We search 11 crystals that contain oxygen for a Young's modulus of 27.00 GPa, allowing 6.00 GPa. One candidate at a time is calculated with SevenNet-l3i5 in SevenNet 0.13.0.

Previous calculations supply the formation energy for all candidates. They are collected in the following table.

\begin{tabular}{lr}
\hline
candidate & formation energy (eV/atom) \\
\hline
Ba3Nb2SnO9 (Cmmm) & -2.56 \\
La2LuScO6 (P-6m2) & -3.51 \\
Sc2SnPbO6 (R-3) & -2.37 \\
ZrHfGe2O8 (C222) & -2.41 \\
La2YAg3O6 (C2/m) & -2.23 \\
ZnAl4SnO8 (C2/m) & -2.20 \\
NaO3 (I4/mcm) & -0.56 \\
Y4SbClO4 (C2/m) & -2.90 \\
HfIn2CdO6 (P-6m2) & -1.80 \\
Cs3NbO8 (I-42m) & -1.35 \\
BaZnSeO (Pm) & -1.64 \\
\hline
\end{tabular}

Earlier results for crystals that contain oxygen show that those with a higher formation energy mostly have a lower Young's modulus. This guides the choice of the next candidate. Starting with La2YAg3O6, the Young's modulus comes out as 69.09 GPa. This is too high, so the next candidate has a higher formation energy: BaZnSeO, at −1.64 eV/atom. It gives 30.61 GPa. Its value matches the target of 27.00 GPa within the tolerance, so this is the crystal we were looking for.